Among 13 crystals that contain indium, we want one with a minimum direct gap of 1.8 eV, accepting a deviation of up to 0.1 eV. The candidates are run one by one with rSCAN in GPAW. Before these calculations, the structures had already been relaxed with r2SCAN.

To guide the choice, the table gives the mean atomic mass of every candidate, which we already have.

| candidate | mean atomic mass (u) |
|---|---|
| In4SbP3 (P-43m) | 84 |
| AlGa2In3P6 (Pm) | 58 |
| Y2ScInN4 (Cm) | 49 |
| Al2GaInP4 (P3m1) | 45 |
| ScInS2 (R-3m) | 56 |
| Al2InAs3 (P3m1) | 66 |
| In2BAsP2 (Imm2) | 63 |
| In5As3P2 (Imm2) | 86 |
| AlGa4InP6 (P3m1) | 51 |
| MgIn4CdTe8 (F-43m) | 115 |
| YSc4InN6 (C2/m) | 39 |
| Sc2AlInN4 (P3m1) | 36 |
| BeIn2P2S (P-6m2) | 55 |

Earlier results for crystals that contain indium show that those with a higher mean atomic mass mostly have a smaller minimum direct gap. We use this to guide the choice of candidates.

For the first candidate, In2BAsP2, the result is 0.9 eV. That is too low, so the next candidate should have a lower mean atomic mass. We chose YSc4InN6, whose mean atomic mass is 39 u, and it gives 1.8 eV. That matches the target of 1.8 eV within the tolerance, and the search ends after two runs.